Which of 11 crystals that contain rubidium has a maximum zone-centre phonon frequency without LO shift of 237.99 cm⁻¹, within 30.00 cm⁻¹? We calculate the maximum zone-centre phonon frequency without LO shift for one candidate at a time, with PBE in GPAW. Earlier calculations give the volume per atom of each candidate. The table lists them.

```
candidate	structure	volume per atom (Å³)
RbCd2AsS	I-4m2	32.99
Cs5RbBr6	P2/m	41.48
RbCuTe	P4/nmm	30.27
Rb2KScH6	Fm-3m	19.26
Rb2K2Se3S3	Cm	32.28
RbInTe2	I4/mcm	38.41
RbBa2PCl2	P-6m2	36.60
Cs5RbI6	P2/m	49.96
RbMg2AsS	I-4m2	31.07
Cs2RbYF6	Fm-3m	23.47
RbNbO3	P4mm	16.92
```

Earlier results for crystals that contain rubidium show that those with a larger volume per atom mostly have a lower maximum zone-centre phonon frequency without LO shift. We use this to guide the choice.

The search begins with Cs5RbBr6, at a maximum zone-centre phonon frequency without LO shift of 88.16 cm⁻¹.

Too low. RbInTe2 has a smaller volume per atom, 38.41 Å³. Its result is 176.40 cm⁻¹.

Fit a straight line to the last two results. The target sits at a volume per atom of about 36.27 Å³. RbBa2PCl2, with 36.60 Å³, is the best match left and yields 241.49 cm⁻¹.

This crystal fits the target of 237.99 cm⁻¹. We end the search here.